Finding the thickness of a film with (111) faces that sets the density of states near the Fermi level of Pt (fcc)

Here the thickness of a film with (111) faces is varied until the density of states near the Fermi level of Pt (fcc) lies within 0.01 states/eV per atom of 1.85 states/eV per atom. Every run uses PBEsol and the program VASP. We are restricted to the settings 6.8, 11.4, 15.9 and 20.5 Å, since runs are possible at these and at no others.

The opening run is made at 15.9 Å, and it returns 1.88 states/eV per atom.

Since the result is too high and its trend is not yet known, a second calculation is carried out at 6.8 Å, giving 2.17 states/eV per atom.

The last step went the wrong way, so the next run is on the other side, at 20.5 Å. It gives 1.85 states/eV per atom.

This lies within the tolerance, so we are finished after three runs.